### The lattice parameter c of TiNbRu2 (P4/mmm) as a function of share of Ru replaced by Co, with a search for a target value

Here I determine, with PBEsol calculations in VASP 6.6.1, the share of Ru replaced by Co at which TiNbRu2 (P4/mmm) has a lattice parameter c of 3.08 Å within 0.01 Å. My calculations cover 0, 25, 50, 75 and 100 % and nothing else.

The first run, at 100 %, gives 3.00 Å.

The first run uses the setting at one end of the range and gives a value that is too low. Only settings on one side remain, so 50 % comes next. It gives 3.05 Å.

Drawing a straight line through the last two results, I expect the target at about 20 %. At 25 %, the nearest setting, I get 3.08 Å.

This is within the tolerance, so I stopped after three runs.